### Matching a set shortest interatomic distance for C (diamond) by varying the isotropic strain

The aim is to find the isotropic strain at which the shortest interatomic distance of C (diamond) reaches 1.59 Å, to within 0.01 Å. This is determined from calculations with r2SCAN in the unnamed plane-wave code. The settings open to calculation are limited to -5.36, -1.7, 0 and +3.17 %.

The first run, at 0 %, gives 1.54 Å.

At this stage the result is too low. It is known that stretching the lattice lengthens the bonds, so the search moved to +3.17 %, which gave 1.59 Å.

As this is within the tolerance around the target, the search ends.